Sought is a crystal among 13 crystals of space group Im-3 whose lattice parameter a is 9.44 Å (within 0.02 Å). Candidates are calculated one after the other with PBE+U, using VASP. Known values of mean atomic mass for all candidates are given in the following table.

```
candidate    mean atomic mass (u)
EuOs4Sb12                     140
CaMn4Zn3O12                    32
ErMn4Cu3O12                    38
LiCo3Ru4O12                    39
YMn4Ni3O12                     34
BaMn3Co4O12                    36
GdMn4P12                       44
SrMn4Co3O12                    34
GdCo4P12                       45
LiMn4Co3O12                    30
BaMn4Co3O12                    36
Mn5Ni3O12                      32
CaMn4Co3O12                    31
```

For crystals of space group Im-3, earlier results indicate that the lattice parameter a is mostly larger when the mean atomic mass is higher. This trend was applied when selecting candidates.

1. For SrMn4Co3O12, the first candidate, a lattice parameter a of 7.46 Å is calculated.
2. The value lies below the target, and a candidate with a higher mean atomic mass is taken: GdCo4P12 (45 u), which gives 7.80 Å.
3. The result is below the target. EuOs4Sb12, whose mean atomic mass is higher (140 u), is calculated next, and 9.44 Å is obtained.

Since the result lies within the tolerance of the target, the search among the crystals is ended here, after three runs.